Finding the biaxial strain in the (001) plane that gives ZrHfCr2N4 (Cmmm) the wanted mean nearest-neighbour distance

For ZrHfCr2N4 (Cmmm) I looked for the biaxial strain in the (001) plane that gives a mean nearest-neighbour distance of 2.13 Å, accepting a deviation of up to 0.01 Å. The calculations were done with PBE in VASP 6.6.1. For this check, calculations are possible at -4.5, -3, -1.5 and 0 % only, and I cannot add intermediate settings.

The first run, at 0 %, gives 2.19 Å. Status: the value is too high. From physics, stretching a crystal usually moves its atoms apart. I therefore ran -1.5 % next, which returned 2.16 Å. A linear estimate from the last two points puts the target near -3.0 %. I ran the closest setting, -3 %, and got 2.13 Å. This value is acceptable, and I stopped the search.